Finding the strain along [11-20] under uniaxial stress at which Bi5Sb3 (R3m) reaches a chosen uniaxial stress

Here I looked for the strain along [11-20] under uniaxial stress that gives Bi5Sb3 (R3m) a uniaxial stress of -0.954 GPa, allowing a deviation of 0.090 GPa. All runs used r2SCAN+D4 in the unnamed code. One thing to be aware of is that the setting cannot be varied freely. Runs are possible at -1.6, -0.8, +0.8 and +1.6 % and at no other values.

The first run, at +0.8 %, gives 0.448 GPa. The current result is too high, and more stretching needs more tensile stress. Putting those two together, the next setting to try was -1.6 %. It gave -0.942 GPa. That is close enough to -0.954 GPa, so no further runs were needed.